I want the strain along [010] under uniaxial stress at which Ga2O3 (C2/m) has a band gap of 3.512 eV, to within 0.007 eV. To find it, I run HSE06@PBE calculations in GPAW 26.7.0. I took the crystal structures from earlier relaxations with PBE. The settings available to me are 0, +1, +2 and +3 %, and nothing in between.

At 0 % I obtain 3.650 eV. Starting from the extreme setting gave a value that is too high, so I move inward to +1 %. The result is 3.612 eV. From the last two points, a straight line gives roughly +3.6 %. The closest setting I can use is +3 %, and it gives 3.512 eV. With this I have met the target of 3.512 eV after three runs.

All runs from the steps above are listed below in the order I made them.

```
strain (%)  band gap (eV)
0                   3.650
1                   3.612
3                   3.512
```